At what pressure is the density of InB5N6 (P-62m) equal to 3.891 g/cm³, within 0.020 g/cm³? PET-OMAD-S+D3(BJ) calculations in UPET give the answer. The search is limited to 0, 2, 4 and 6 GPa, as runs at other settings are not possible.

Starting at 4 GPa gives 3.786 g/cm³. The value so far is too low. Since pressure raises the density, the next setting is 6 GPa. It gives 3.881 g/cm³. That result is close enough to 3.891 g/cm³. The search stops after two runs.